### A target minimum direct gap among crystals of space group P-6m2

The aim is to find, among 13 crystals of space group P-6m2, one with a minimum direct gap of 2.940 eV, to within 0.200 eV. The minimum direct gap is calculated with LDA in the unnamed plane-wave code, one candidate at a time.

Earlier calculations give the following mean nearest-neighbour distance for each candidate.

\begin{tabular}{lr}
\hline
candidate & mean nearest-neighbour distance (Å) \\
\hline
SiCO4 & 1.41 \\
AlGaIn2O6 & 1.94 \\
GaN & 1.83 \\
AlB3N4 & 1.55 \\
SnSiO4 & 1.67 \\
Ga2SeS & 2.37 \\
TiSiO4 & 1.65 \\
AlB3P4 & 1.97 \\
BN & 1.44 \\
WMoSe4 & 2.51 \\
AlB3As4 & 2.05 \\
AlB5N6 & 1.51 \\
SiGeO4 & 1.62 \\
\hline
\end{tabular}

Earlier results suggest that, within crystals of space group P-6m2, the minimum direct gap is mostly smaller where the mean nearest-neighbour distance is larger. This informs the next choice.

The search starts with AlGaIn2O6, which gives 2.354 eV. That is too low. The next candidate has a smaller mean nearest-neighbour distance: GaN (1.83 Å), which gives 1.865 eV. GaN runs against the expected trend and moves away from the target. Other factors besides the mean nearest-neighbour distance play a part. The search continues. As the value is below the target, SiGeO4 is chosen next for its smaller mean nearest-neighbour distance of 1.62 Å. It yields 4.311 eV. By a linear estimate, the target corresponds to a mean nearest-neighbour distance of about 1.74 Å. Of the remaining candidates, SnSiO4 is closest at 1.67 Å. Its result is 2.906 eV. The result is close enough to the target, and the search among crystals stops here.